We look for the thickness of a film with (11-20) faces that gives GeTe (R3m) an electron affinity of 3.920 eV, within 0.005 eV. Each run is an HSE06@PBE calculation in GPAW 26.7.0. The crystal structures were relaxed beforehand with a different method, PBE. Runs were possible at a fixed set of settings only. These were 4.2, 8.4, 12.7 and 16.9 Å.

The search begins at 12.7 Å, with a result of 3.950 eV. The result is above the target. We need a second point to learn the direction. At 4.2 Å, we get 3.850 eV.

Since 4.2 Å and 12.7 Å fall on either side of the target, 8.4 Å comes next. It yields 3.918 eV. The target is reached, and the search ends after three runs.

The table below lists every run described above, in the order they were made.

| thickness (Å) | electron affinity (eV) |
|---|---|
| 12.7 | 3.950 |
| 4.2 | 3.850 |
| 8.4 | 3.918 |